This section finds the strain along [010] under uniaxial stress that gives Ga3In2N5 (C2) a volume per atom of 12.760 Å³, within 0.005 Å³. All runs used PBEsol as implemented in Quantum ESPRESSO. Only -3, -2, -1 and 0 % are available as settings for the runs.

The first run, at 0 %, gives 12.852 Å³.

It is known that stretching a crystal usually gives it more volume. The result so far was too high, so the next setting was −1 %. This gave 12.820 Å³.

The linear estimate is −2.9 %. The nearest setting we can use is −3 %. It gives 12.758 Å³.

This is within the tolerance, and the search ends.

The table summarizes the runs described above in chronological order.

| strain (%) | volume per atom (Å³) |
|---|---|
| 0 | 12.852 |
| −1 | 12.820 |
| −3 | 12.758 |